Finding the strain along [100] under uniaxial stress at which Al2NiCuRu2 (P4mm) reaches a target uniaxial stress

At which strain along [100] under uniaxial stress does the uniaxial stress of Al2NiCuRu2 (P4mm) reach 0.648 GPa, within 0.100 GPa? Calculations with r2SCAN in VASP answer this. Runs can only be done at -1, -0.5, +0.5 and +1 %. Nothing in between is available.

We start at +1 % and obtain 1.407 GPa. We know that more stretching needs more tensile stress. With the value so far too high, the next setting to try is −0.5 %. It gives −0.755 GPa. Joining the last two results by a straight line gives about +0.47 % for the target. At +0.5 %, the nearest setting, the result is 0.712 GPa. The target of 0.648 GPa is met within the tolerance, and the search finishes after three runs.